Screening crystals that contain indium for a target maximum zone-centre phonon frequency without LO shift

Which of these 10 crystals that contain indium has a maximum zone-centre phonon frequency without LO shift of 183 cm⁻¹, within 20 cm⁻¹? We calculate the maximum zone-centre phonon frequency without LO shift one candidate at a time, using LDA in CP2K. Known mean atomic mass for all candidates:

| candidate | mean atomic mass (u) |
|---|---|
| In2Cu (I4/mcm) | 97.7 |
| Al2GaInN4 (P-4m2) | 36.8 |
| AlGaIn2Se6 (P-6m2) | 80.0 |
| In2CuBiSe2 (I-4m2) | 110.0 |
| GaInS2 (P6_3mc) | 62.2 |
| Ga2InBiO6 (P-3m1) | 55.9 |
| K2GaInSe4 (I-42m) | 72.3 |
| Al2InAs2N (I-4m2) | 55.4 |
| CaIn2O4 (spinel) | 47.7 |
| InS (R3m) | 73.4 |

Earlier results for crystals that contain indium show that a higher mean atomic mass mostly goes with a lower maximum zone-centre phonon frequency without LO shift. This guides the choice.

1. GaInS2 is calculated first and gives 333 cm⁻¹.
2. The result is above target. We move to a higher mean atomic mass and pick AlGaIn2Se6 (80.0 u). Result: 359 cm⁻¹.
3. For AlGaIn2Se6 the result moved away from the target. The mean atomic mass is a rough guide only. We continue. Since the result is too high, we look for a higher mean atomic mass. In2Cu has 97.7 u. Its result is 177 cm⁻¹.

This crystal fits the target 183 cm⁻¹. The search ends here, after three runs.